For Au3Pd3Sn2 (Pmm2), we look for the pressure at which the lattice parameter a comes to 4.638 Å, allowing a deviation of 0.004 Å. Each run uses r2SCAN in VASP. Calculations are available only at the following settings: 0, 4, 8 and 12 GPa.

We begin at 0 GPa and obtain 4.695 Å. The value so far is too high. Because pressure usually shortens the lattice parameters, the next setting should lie on the side this indicates, so we try 4 GPa. It gives 4.665 Å. The linear estimate from the last two runs is about 7.6 GPa. Taking the nearest setting, 8 GPa, we find 4.637 Å. Here the result meets the target within the tolerance, and the search is complete after three runs.

Each run described so far appears in the following table, in order of execution.

```
pressure (GPa),a (Å)
0,4.695
4,4.665
8,4.637
```